Which biaxial strain in the (001) plane gives BaSrHf2O6 (P4/mmm) a volume per atom of 13.83 Å³, within 0.03 Å³? Runs with PBEsol in VASP settle it. No setting other than -1.5, -0.75, 0, +0.75 and +1.5 % can be run.

We start at −1.5 % and obtain 13.67 Å³.

The current result is too low. Because stretching a crystal usually gives it more volume, the step goes to 0 %. It gives 13.99 Å³.

A linear estimate based on the last two runs gives about −0.75 %. The closest setting available is −0.75 %, with 13.83 Å³.

The result is close enough to 13.83 Å³, and the search ends here.